## Identifying, among films that contain tellurium, a crystal with a given ionisation energy

The question is which of 12 films that contain tellurium has an ionisation energy of 4.4 eV, within 0.1 eV. The ionisation energy is calculated with PBEsol in VASP, one candidate at a time.

The candidates and their band gap, as known from earlier calculations, are set out below.

\begin{tabular}{lrrr}
\hline
candidate & crystal structure & film & band gap (eV) \\
\hline
Mg5TeS4(11-20) & R-3m & 3.8 Å & 1.8 \\
CdSiTeC(11-20) & R3m & 5.8 Å & 0.7 \\
Zn3Te2S(11-20) & P3m1 & 8.3 Å & 1.8 \\
ZnNiAs2Te2(100) & Pmn2\_1 & 4.3 Å & 0.6 \\
TeO2(001) & P4\_12\_12 & 5.6 Å & 1.1 \\
MgHgTeSe(11-20) & P3m1 & 6.7 Å & 1.5 \\
LaCuTeO(100) & P4/nmm & 6.2 Å & 0.8 \\
Ge3Sn2Te3Se2(010) & Cm & 4.2 Å & 0.5 \\
Zn3Te2Se(100) & Imm2 & 6.3 Å & 1.6 \\
Pb4TeSeS2(100) & C2/m & 21.1 Å & 0.5 \\
Sn2Pb3Te4Se(100) & I4mm & 4.5 Å & 0.9 \\
Cd5TeSeS3(11-20) & R3m & 4.2 Å & 2.0 \\
\hline
\end{tabular}

For films that contain tellurium, earlier calculations indicate that the ionisation energy is mostly higher where the band gap is larger. The search made use of this.

The initial candidate, CdSiTeC(11-20), has a calculated ionisation energy of 5.2 eV. The value being too high, the search turns to Ge3Sn2Te3Se2(010), which has a smaller band gap (0.5 eV). Its calculated value is 4.4 eV. This crystal is therefore the one that was sought, and the search ended there.